# Tuning the band gap of Bi2Sb2Te3S3 (R3m) by biaxial strain in the (001) plane

Target: a band gap of 0.387 eV for Bi2Sb2Te3S3 (R3m), within 0.005 eV. Calculations with r2SCAN+D3(BJ) in VASP search over biaxial strain in the (001) plane. Structural relaxation used a different method, PBE+D3(BJ). Only the settings 0, +1, +2 and +3 % are available for runs.

A first calculation at 0 % yields 0.486 eV. The first run used the extreme setting and gave a value that is too high, so only settings on one side remain. The next is +2 %, which gives 0.412 eV. On a straight line through the last two points, the target lies at about +2.7 %. A run at the nearest setting, +3 %, gives 0.386 eV. That meets the target of 0.387 eV within tolerance. The search stops here, after three runs.